**Lattice parameter a of AlCo (CsCl type) as a function of share of Co replaced by Ir**

We look for the share of Co replaced by Ir that gives AlCo (CsCl type) a lattice parameter a of 2.90 Å, to within 0.01 Å. Each run is a PBEsol calculation in GPAW. For this search, the available settings are 0, 33.3, 66.7 and 100 %. Values in between cannot be calculated.

The search begins at 100 %, with a result of 2.99 Å. At the end of the range, the first run gave a value that is too high. That leaves settings on one side only. Next is 66.7 %, which gives 2.95 Å.

By a straight line through the last two points, the target lies at about 25 %. The run at 33.3 %, the nearest setting, gives 2.90 Å. This is within the tolerance. The search ends.